Calculations with PET-MAD-S 1.6 in UPET 0.3.1 are used to establish the pressure that gives La2ScAlO6 (P4/mmm) a lattice parameter c of 7.64 Å, to within 0.01 Å. Calculations are available only at the settings 0, 2.5, 5 and 7.5 GPa.

The search is begun at 0 GPa, where 7.74 Å is found. The current value being too high, the next setting is taken on the side indicated by the fact that pressure usually shortens the lattice parameters. At 5 GPa, 7.68 Å is found. The last two runs, joined by a straight line, put the target at roughly 8.3 GPa. The run is made at 7.5 GPa, the nearest available setting, and gives 7.65 Å. Agreement with the target within the tolerance is reached, and the search is closed, three runs having been made.